At which strain along [100] under uniaxial stress does the mean nearest-neighbour distance of Mg2SiGeN4 (Pc) come to 1.8495 Å, within 0.0008 Å? This is determined by calculations with PBEsol in VASP. Calculations are restricted to the settings 0, +1.2, +2.4 and +3.6 %.

The initial calculation is made at 0 % and returns 1.8432 Å. The result so far is too low, and stretching a crystal usually moves its atoms apart. On that basis the search continues with +2.4 %, which returns 1.8510 Å. With the target bracketed by 0 % and +2.4 %, the intermediate setting +1.2 % is chosen. It gives 1.8470 Å. Outcome: no setting found. The results for the neighbouring settings +1.2 % and +2.4 % enclose the target, 1.8495 Å, but each lies outside the tolerance. Of the two, +2.4 % comes closest with 1.8510 Å, and interpolating linearly gives the target at roughly +1.9 %.

The table below lists all runs described above, in the order in which they were made.

| strain (%) | mean nearest-neighbour distance (Å) |
|---|---|
| 0 | 1.8432 |
| 2.4 | 1.8510 |
| 1.2 | 1.8470 |